The band gap of crystals of space group C2/c and the search for a target value

A band gap of 2.7 eV is wanted, within 0.2 eV. The candidates are 12 crystals of space group C2/c. Each is calculated in turn, with HSE06@PBE in GPAW. For the structures, an earlier relaxation with PBE was used.

The mean atomic mass is already known for each candidate. It is listed below.

```
candidate  mean atomic mass (u)
ZnH2SeO5                  25.15
GaAuS3                    72.57
Si2GeO6                   24.98
LiAlSi2O6                 18.61
GeO2                      34.88
ZrMo2O8                   37.37
Cd2P3Cl                   58.87
GaAuO3                    62.94
AuSbO4                    63.79
Li6Hf2Se7                 63.43
Nb2O5                     37.97
CO2                       14.67
```

The choice is guided by earlier results for crystals of space group C2/c. In these, a higher mean atomic mass mostly went with a smaller band gap.

The search begins with ZrMo2O8. It gives 4.6 eV. Too high a value is found. Next comes GaAuO3, whose mean atomic mass is higher, at 62.94 u. The result is 2.8 eV. The target of 2.7 eV is met by this crystal. The search stops here.